### Setting the ionisation energy of WS2 (P6_3/mmc) by variation of number of layers

The aim was to find the number of layers at which the ionisation energy of WS2 (P6_3/mmc) reached 5.320 eV, within 0.030 eV. This was determined by calculations with r2SCAN in VASP. The calculations used structures that had previously been relaxed with rev-vdW-DF2. Runs were possible only at the following settings: 1, 2, 3 and 5 layers.

Starting at 1 layer, the calculation gave a value of 5.888 eV. Because the opening run sat at an extreme of the range and its result exceeded the target, the search continued from the one side left open. Setting 2 layers was tried next and yielded 5.527 eV. Continuing in the same direction, the next calculation was carried out at 3 layers and gave 5.399 eV. The last step had gone in the right direction but not far enough, so the next run was made further on, at 5 layers. It gave 5.330 eV. The value was within the tolerance, so the search concluded after four runs.

The table below lists each of these runs in the order in which it was performed.

```
layers  ionisation energy (eV)
1                        5.888
2                        5.527
3                        5.399
5                        5.330
```